**Which of the crystals of space group R3 has the mean nearest-neighbour distance we are after**

Here is the search for a mean nearest-neighbour distance of 2.342 Å, within 0.020 Å, among 9 crystals of space group R3. Each candidate was calculated in turn with PBE in the unnamed plane-wave code.

Below is the mean atomic mass of each candidate, which was known beforehand.

```
candidate    mean atomic mass (u)
Pt4SiGe3                    128.3
Ti2MnNiO6                    30.5
Na2Nb2Se3O3                  51.7
Ni4SiGe3                     60.1
Ni3SO6                       30.4
MgZnSiGeO6                   28.6
LiNbAgSbO6                   42.5
Zn2SiSnO6                    37.4
Co4SiGe3                     60.2
```

To choose, I relied on what earlier results show for crystals of space group R3: where the mean atomic mass is higher, the mean nearest-neighbour distance is mostly larger too.

Na2Nb2Se3O3 came first and gave 2.230 Å. With the result too low, Co4SiGe3 came next because of its higher mean atomic mass (60.2 u). It gave 2.350 Å. The target is met by Co4SiGe3, with 2.350 Å, and the search needed two runs.